### Finding the strain along [100] under uniaxial stress that gives GaIn3Pt2 (P-4m2) the wanted density

The task is to find the strain along [100] under uniaxial stress that brings the density of GaIn3Pt2 (P-4m2) to 10.331 g/cm³, within 0.006 g/cm³, using MACE-MPA-0 in MACE. Here the choice is fixed in advance: a run is possible at -2, -1, 0, +1 and +2 % and at no other setting.

Our first run is at 0 %, and it returns 10.281 g/cm³. Here is the reasoning. The value is too low, and stretching a crystal usually lowers its density. Following that, we pick -1 % and get 10.307 g/cm³. From a linear estimate based on the last two runs, the target should be near -1.9 %, so the next run is at -2 %, the nearest available, giving 10.331 g/cm³. Here the result is inside the tolerance, and the search is done after three runs.

To keep track, the table below lists every run in the order we made them.

\begin{tabular}{lr}
\hline
strain (\%) & density (g/cm³) \\
\hline
0 & 10.281 \\
-1 & 10.307 \\
-2 & 10.331 \\
\hline
\end{tabular}